The question is at which pressure the lattice parameter a of AlB3AsN3 (P3m1) reaches 2.665 Å, within 0.001 Å. We answer it with GFN1-xTB calculations in tblite. In this protocol, the allowed settings are fixed to 0, 1, 2 and 4 GPa. Intermediate settings cannot be run.

The starting point is 0 GPa, with a result of 2.672 Å.

Known from physics: pressure usually shortens the lattice parameters. With the current value too high, the search moves to 2 GPa and obtains 2.665 Å. That is close enough to the target, and no further run is needed.